### Biaxial strain in the (100) plane required for a given density in BC2N (Pmm2)

The biaxial strain in the (100) plane giving a density of 3.585 g/cm³ ± 0.006 g/cm³ for BC2N (Pmm2) is sought. Runs are made with SevenNet-0+D3(BJ) in SevenNet. Only the settings -2.25, -1.5, -0.75 and 0 % are available for calculation.

A first run at -0.75 % gives 3.505 g/cm³. Because stretching a crystal usually lowers its density, and the value obtained so far is too low, the search was moved to -1.5 %. This run gave 3.547 g/cm³. The linear estimate is about -2.18 %. Nearest setting: -2.25 %. Result: 3.589 g/cm³. The value is within the tolerance, and the search was stopped here, after three runs.